Identification of a crystal with a specified ionisation energy among films with (110) faces

MS2 calculations in VASP 6.6.1 are used to identify, among 9 films with (110) faces, a crystal whose ionisation energy equals 7.0 eV within 0.1 eV. One candidate is calculated at a time. Structural relaxation was performed separately, using PBE, before the properties were computed.

For each candidate, the band gap obtained in earlier calculations is summarised in the table below.

\begin{tabular}{lrrr}
\hline
candidate & crystal structure & film & band gap (eV) \\
\hline
MgO(110) & rock salt & 12.0 Å & 2.286 \\
SiS2(110) & I-42d & 14.0 Å & 2.849 \\
AlSb(110) & zinc blende & 13.2 Å & 0.965 \\
CdTe(110) & zinc blende & 11.7 Å & 1.488 \\
NaCl(110) & rock salt & 16.1 Å & 4.898 \\
Al2B5N7(110) & – & 9 Å, Al at the surface & 0.428 \\
BN(110) & – & 9 Å, B at the surface & 2.773 \\
CdSe(110) & – & 13 Å, Se at the surface & 1.392 \\
Cd3TeSe2(110) & – & 13 Å, Te at the surface & 1.101 \\
\hline
\end{tabular}

Among films with (110) faces, a higher ionisation energy has mostly been found together with a larger band gap in earlier work. The selection is guided accordingly.

For Cd3TeSe2(110), chosen as the starting candidate, the ionisation energy is found to be 5.4 eV.

A larger band gap is sought next because the value is too low, and SiS2(110), with a band gap of 2.849 eV, gives 7.0 eV.

With this value, the target of 7.0 eV is reached, and this crystal was taken as the answer after two runs.